We look among 12 sheets that contain tin for one whose minimum direct gap is 0.96 eV, to within 0.05 eV. Each candidate is calculated separately with rVV10 in the unnamed plane-wave code. From earlier calculations, the mean nearest-neighbour distance of each candidate is already known:

```
candidate            form  mean nearest-neighbour distance (Å)
Pt2Sn2Se5S3  single layer                                 2.54
ZrSnS4           2 layers                                 2.59
Nb2Sn3S10        2 layers                                 2.50
PtSnSe4          4 layers                                 2.61
GeSnS2           2 layers                                 2.53
SnAs2Te2Se2  single layer                                 2.84
Sn3Se3S          2 layers                                 2.71
PtSn2Se3S3       2 layers                                 2.57
GeSnBi4Te8   single layer                                 3.10
SnPb5O6      single layer                                 2.30
MgGeSn2O4        2 layers                                 2.06
Sn2AsPCl2    single layer                                 2.44
```

Among sheets that contain tin, a larger mean nearest-neighbour distance has mostly gone with a smaller minimum direct gap in earlier results, so the search uses that.

The first run, for SnAs2Te2Se2, gives 0.49 eV. Since that is too low, we pick a crystal with a smaller mean nearest-neighbour distance, namely PtSnSe4 at 2.61 Å. It gives 0.70 eV. Linear estimate from the last two results: a mean nearest-neighbour distance of about 2.33 Å. The closest remaining candidate is SnPb5O6 (2.30 Å). Result: 2.23 eV. On a straight line through the last two points, the target needs a mean nearest-neighbour distance of roughly 2.56 Å. Nearest among those left: PtSn2Se3S3, at 2.57 Å. It gives 0.99 eV. That matches the target of 0.96 eV, so this crystal is the one, found after four runs.